## A wanted minimum direct gap for Sb2Te2Se (single layer) by adjusting the biaxial strain in its plane

The question is which biaxial strain in its plane gives Sb2Te2Se (single layer) a minimum direct gap of 1.33 eV, with a tolerance of 0.01 eV. HSE06@PBE calculations in GPAW 26.7.0 settle it. The calculations start from structures already relaxed with PBEsol. The choice is limited to 0, +1, +2 and +4 %, since calculations are possible at these settings and at no others.

The search begins at +4 %, with a result of 1.16 eV.
Since the first run already used an end setting and fell short, the remaining candidates all lie on one side of it. Of these, +1 % was tried next and gave 1.33 eV.
That result is within the tolerance, and the search stops after two runs.